# The strain along a shortest lattice vector under uniaxial stress that gives ZrHfSiGeTe8 (single layer) a chosen minimum direct gap

The task is to find a strain along a shortest lattice vector under uniaxial stress for ZrHfSiGeTe8 (single layer). At that strain along a shortest lattice vector under uniaxial stress, the minimum direct gap should be 0.849 eV, within 0.009 eV. Calculations with PBE in VASP answer this. The settings at which a calculation may be performed are restricted to -1, 0, +1 and +2 %.

A first calculation at +1 % gives 0.799 eV. Too low so far. One point cannot show the trend. The next run is at -1 %, and it gives 0.661 eV. A straight line through the last two runs reaches the target at about +1.7 %. The nearest available setting is +2 %. It gives 0.850 eV. This is within the tolerance. The search ends here.